Which of these 11 sheets that contain gallium reaches a band gap of 1.246 eV, within 0.070 eV? Candidates are calculated singly with PBE+D3 in VASP 6.6.1. Start from mean nearest-neighbour distance, known for each candidate from earlier calculations.

| candidate | form | mean nearest-neighbour distance (Å) |
|---|---|---|
| NaGaTe2 | single layer | 2.8967 |
| GaCuTe2 | single layer | 2.5103 |
| Ga2TeS | single layer | 2.4849 |
| LiGaTe2 | single layer | 2.6998 |
| GaInS2 | parallel, S over a hollow | 2.4487 |
| GaTlTe2 | single layer | 2.7294 |
| AlGa5Se3S3 | single layer | 2.3788 |
| AlGaSeS | single layer | 2.3873 |
| Ga6Te3Se2S | single layer | 2.5008 |
| Al5GaSe3S3 | single layer | 2.3591 |
| GaInSe2 | parallel, Se over Se | 2.5763 |

Guide: in earlier results for sheets that contain gallium, the band gap is mostly smaller where the mean nearest-neighbour distance is larger. Calculating Ga2TeS first yields a band gap of 0.908 eV. Since the value is too low, AlGaSeS follows, its mean nearest-neighbour distance being smaller at 2.3873 Å. It yields 1.929 eV. A linear estimate places the target at about 2.4526 Å in mean nearest-neighbour distance. Of the remaining crystals, GaInS2 (2.4487 Å) is nearest. Result: 1.375 eV. After three runs, the search for 1.246 eV stops without a match. The results and the search rule require a mean nearest-neighbour distance between 2.4487 Å and 2.4849 Å, and none of the remaining candidates lies in that interval. The nearest value found was 1.375 eV, for GaInS2.